## Selecting a crystal from crystals that contain sulfur by its density

Here 9 crystals that contain sulfur are screened for a density of 1.6 g/cm³, within 0.2 g/cm³. The density of each candidate is computed separately with RPBE in the unnamed code.

The candidates and their known mean atomic masses are listed below.

```
candidate     structure  mean atomic mass (u)
BaS           rock salt                    85
PbS           rock salt                   120
LaS           rock salt                    85
PbS              P4/nmm                   120
MgS         zinc blende                    28
SnS         zinc blende                    75
MnS         zinc blende                    43
CuS           rock salt                    48
Li2S       antifluorite                    15
```

Among crystals that contain sulfur, a higher mean atomic mass mostly goes with a higher density, as earlier results show. The search uses this to choose the next candidate. The first candidate, PbS (rock salt), gives 7.1 g/cm³. Since the result lies above the target, a crystal with a lower mean atomic mass is taken next: Li2S, at 15 u, which gives 1.6 g/cm³. The target was 1.6 g/cm³, and this result lies within the tolerance. This crystal is therefore the one that was sought.